### Dependence of the minimum direct gap of InS (P-6m2) on biaxial strain in the (0001) plane, with a search for a set value

For InS (P-6m2), the biaxial strain in the (0001) plane is sought at which the minimum direct gap comes to 1.039 eV, with a tolerance of 0.040 eV. Each run uses PBE as implemented in ABINIT. The crystal structures had been relaxed beforehand with PBE+D3(BJ). The available runs are restricted to the settings -1.5, 0, +1.5 and +3 %.

A first calculation at +3 % gives 0.218 eV.

Because the initial run was made at the extreme setting and its value was too low, the search could continue in one direction only. At 0 % the value is 0.754 eV.

A straight line through the last two runs reaches the target at about −1.6 %. The nearest available setting is −1.5 %, which gives 1.022 eV.

The value is within the tolerance of the target, so the search stops here, after three runs in total.